Among 14 crystals that contain arsenic, we looked for a crystal whose maximum zone-centre phonon frequency without LO shift came to 367.11 cm⁻¹, to within 4.00 cm⁻¹, running GFN1-xTB in tblite for one candidate at a time. The table below gave the volume per atom for every candidate, taken from earlier calculations.

```
candidate    structure  volume per atom (Å³)
In3AsP2           Imm2                 27.02
B5SbAs2P2          R3m                 13.29
Al3AsP2          P-4m2                 21.45
Al4As3P            R3m                 21.56
Ga4SbAs2P3         R3m                 24.04
AlGa2As2P           Pm                 22.78
In7As6P             R3                 27.87
In2AsP              C2                 27.27
GaIn4AsP4          R3m                 25.81
Ga3In2AsP4        Imm2                 23.77
In5As2P3           R3m                 27.12
Al2Ga2SbAs3         Pm                 23.83
Al5AsP4           Imm2                 21.45
In4SbAs2P         Amm2                 29.15
```

Earlier results for crystals that contain arsenic showed that those with a larger volume per atom mostly had a lower maximum zone-centre phonon frequency without LO shift. We used that to guide the choice.

The search began with In7As6P, at 325.61 cm⁻¹. Since the result was below the target, we moved to a smaller volume per atom and took In3AsP2 (27.02 Å³), which gave 340.38 cm⁻¹. It was too low, so we went for a crystal with a smaller volume per atom. That was GaIn4AsP4, at 25.81 Å³, and it came out at 362.91 cm⁻¹. The linear estimate from the last two results gave a volume per atom of about 25.58 Å³ for the target. Nearest among the rest was Ga4SbAs2P3, at 24.04 Å³, with a result of 330.89 cm⁻¹. Against the rule, Ga4SbAs2P3 ended up further from the target, a reminder that volume per atom was not everything. We carried on. With the result below the target, we chose AlGa2As2P, which had a smaller volume per atom at 22.78 Å³, and got 364.69 cm⁻¹. So this was the crystal we had been looking for.